Share of S replaced by Se required for a target volume per atom of Cu2ZnSnS4 (I-4)

At which share of S replaced by Se does the volume per atom of Cu2ZnSnS4 (I-4) reach 19.5 Å³, within 0.2 Å³? Calculations with PET-OMAD-S+D3(BJ) in UPET answer this. The accessible settings are limited to 0, 25, 50, 75 and 100 %.

First run: 100 %, with 21.9 Å³. The first run used an extreme setting and gave a value that is too high, which leaves settings on one side only. The next is 50 %, giving 20.2 Å³. By a straight line through the last two results, the target lies at about 29 %. Run at the nearest setting, 25 %: 19.5 Å³. The target of 19.5 Å³ is met at 25 % with 19.5 Å³, after three runs.